Which of the crystals that contain calcium has the wanted formation energy

Among 10 crystals that contain calcium, I looked for one with a formation energy of −2.5716 eV/atom, give or take 0.0900 eV/atom. Each candidate was calculated separately with PBE in GPAW. From earlier calculations we already know the mean nearest-neighbour distance of every candidate:

<table>
<tr><th>candidate</th><th>mean nearest-neighbour distance (Å)</th></tr>
<tr><td>CaSe (rock salt)</td><td>2.98</td></tr>
<tr><td>CaCuF3 (P2/m)</td><td>1.99</td></tr>
<tr><td>NaCa4AsO3 (P-6m2)</td><td>2.37</td></tr>
<tr><td>SrCa2MgSn2 (Pmn2_1)</td><td>3.06</td></tr>
<tr><td>Ca2ZrTiO6 (P4/mmm)</td><td>2.13</td></tr>
<tr><td>CaNiPI (R3m)</td><td>2.65</td></tr>
<tr><td>Ca4ZnO5 (I4/m)</td><td>2.31</td></tr>
<tr><td>CaMgNCl (I-4m2)</td><td>2.28</td></tr>
<tr><td>BaCaSi4 (P2/m)</td><td>2.65</td></tr>
<tr><td>Ca2CuSbO4 (P4/mmm)</td><td>2.20</td></tr>
</table>

For crystals that contain calcium, earlier results suggest that those with a larger mean nearest-neighbour distance mostly have a higher formation energy too. That helps narrow down which candidate to try.

The first calculation is for CaNiPI. It gives −0.7742 eV/atom. Too high. Moving to a smaller mean nearest-neighbour distance, the next candidate is CaCuF3 (1.99 Å), which gives −2.6419 eV/atom. This crystal fits −2.5716 eV/atom, which means the search is over after two runs.